Using LDA in ABINIT 10.8.3, I looked for the strain along [1-100] under uniaxial stress at which the minimum direct gap of BN (P6_3/mmc) equals 4.335 eV to within 0.009 eV. The structures themselves come from an earlier relaxation with r2SCAN+rVV10. The settings available to me were limited to 0, +1.2, +2.4 and +3.6 %.

My first run, at 0 %, gives 4.450 eV. At the edge of the available range, the first setting gives a value above the target. The search is thus restricted to one side. Setting +2.4 % is tried next and yields 4.335 eV. That is close enough to the target of 4.335 eV, so the search ends after two runs.